## Selecting among crystals that contain calcium by elastic constant C11

The question is which of 14 crystals that contain calcium has an elastic constant C11 of 81.64 GPa, within 6.00 GPa. The elastic constant C11 is calculated with PBEsol in Quantum ESPRESSO 7.5, for one candidate at a time. The following table collects known values. It lists the formation energy of each candidate, as found in earlier calculations.

| candidate | formation energy (eV/atom) |
|---|---|
| CaGaGeH (P3m1) | -0.491 |
| Ba2CaB2O6 (R-3m) | -2.933 |
| Ca6GeO8 (Fm-3m) | -2.829 |
| CaTl3 (Cu3Au type) | -0.281 |
| CaZn2As2 (P-3m1) | -0.647 |
| CaCl2 (fluorite) | -2.443 |
| Ca2AgSb (Heusler) | -0.701 |
| CaCd (CsCl type) | -0.365 |
| CaCu5 (P6/mmm) | -0.108 |
| Ca2MgAsN (P4/mmm) | -1.057 |
| CaO (rock salt) | -3.052 |
| CaHg (CsCl type) | -0.626 |
| Ca2BeN2 (I4/mmm) | -1.068 |
| Ca3SbN (Pm-3m) | -1.190 |

Earlier results for crystals that contain calcium show that those with a higher formation energy mostly have a lower elastic constant C11. This guides the choice. The search begins with CaCd, which gives 51.08 GPa. The result is too low. The next candidate is Ca2MgAsN, with a lower formation energy of -1.057 eV/atom. It gives 157.76 GPa. On a straight line through the last two points, the target lies at a formation energy of about -0.563 eV/atom. CaHg, with -0.626 eV/atom, is nearest among those left. Its result is 63.83 GPa. By a linear estimate, the target needs a formation energy of about -0.708 eV/atom. Among the remaining crystals, Ca2AgSb is closest (-0.701 eV/atom). It gives 81.79 GPa. The value is close enough to 81.64 GPa. This crystal is therefore the answer.